Among 10 point defects in crystals that contain oxygen, a crystal with a defect formation energy of 5.26 eV, within 0.40 eV, is sought. Each candidate is calculated in turn with PET-OMat-S using UPET. For each candidate, the outward shift of the neighbours from previous calculations is given in the table below.

```
candidate   crystal structure                                             defect  mean outward shift of neighbours (Å)
GeO2                 P4_2/mnm                       Ge vacancy, cell of 47 atoms                                  0.08
GaInCu2O4               P-3m1                Ga-on-Cu antisite, cell of 32 atoms                                  0.03
Al3InO6                   R-3  In-on-Al antisite (site 2 of 2), cell of 30 atoms                                  0.17
ScAl2GaO6                  R3                Sc-on-Ga antisite, cell of 40 atoms                                  0.05
SnSiO4                P-42_1m                Sn-on-Si antisite, cell of 24 atoms                                  0.18
YGaIn2O6                   R3         In vacancy (site 1 of 2), cell of 39 atoms                                  0.25
CuAgO                    Cmme                       Ag vacancy, cell of 23 atoms                                 -0.15
ScCuTeO                  Pmm2                Cu-on-Sc antisite, cell of 32 atoms                                 -0.04
Ga3InCu4O8               P2/m         Cu vacancy (site 1 of 2), cell of 31 atoms                                  0.06
ZrHf2TiO8               P-42m                       Hf vacancy, cell of 47 atoms                                  0.21
```

As a guide, earlier data on point defects in crystals that contain oxygen show that the defect formation energy is mostly higher for those whose outward shift of the neighbours is larger. Candidate 1 is the Cu vacancy in Ga3InCu4O8, and the result is 0.88 eV. Since the value falls short of the target, a crystal with a larger outward shift of the neighbours is chosen next. This is the In-on-Al antisite in Al3InO6, at 0.17 Å, which gives 4.91 eV. This lies inside the tolerance, which identifies this crystal as the one sought.